Screening of crystals of space group Cmc2_1 by band gap

Of 8 crystals of space group Cmc2_1, the one whose band gap equals 2.1 eV to within 0.1 eV is to be identified. Calculations are done singly, with SCAN using VASP 6.6.1. Prior to these calculations, all structures had been relaxed using rev-vdW-DF2. The following table gives the known mean atomic mass of each candidate.

\begin{tabular}{lr}
\hline
candidate & mean atomic mass (u) \\
\hline
GeSnO2 & 55.8 \\
IF3 & 46.0 \\
BrF3 & 34.2 \\
ClF3 & 23.1 \\
ZnGeO2 & 42.5 \\
GeSnS2 & 63.9 \\
GeSnSe2 & 87.3 \\
GePbO2 & 78.0 \\
\hline
\end{tabular}

Previous results for crystals of space group Cmc2_1 point to an opposing tendency, namely that a higher mean atomic mass mostly accompanies a smaller band gap. This informs the choice.

1. Starting with GeSnO2, the result was 1.8 eV.
2. As the value is too low, the search moved to a lower mean atomic mass, choosing IF3 (46.0 u). The calculation gave 2.1 eV.

This identifies the crystal in question, and no further candidates were examined.